This section searches for the biaxial strain in the (10-10) plane that brings the volume per atom of AlInO3 (R32) to 10.81 Å³, to within 0.03 Å³, using PBEsol calculations in Quantum ESPRESSO. Runs are possible at -2, -1, 0, +1 and +2 %, and not at any setting in between.

The result of the first run, at 0 %, is 10.55 Å³. Here the value is too low, and stretching a crystal usually gives it more volume. This points to +1 % as the next setting, which yields 10.67 Å³. A linear estimate from the last two results places the target near +2.2 %, so the next run is at +2 %, the closest setting. It gives 10.80 Å³. This is close enough to the target to fall within the tolerance, and the search finishes with three runs.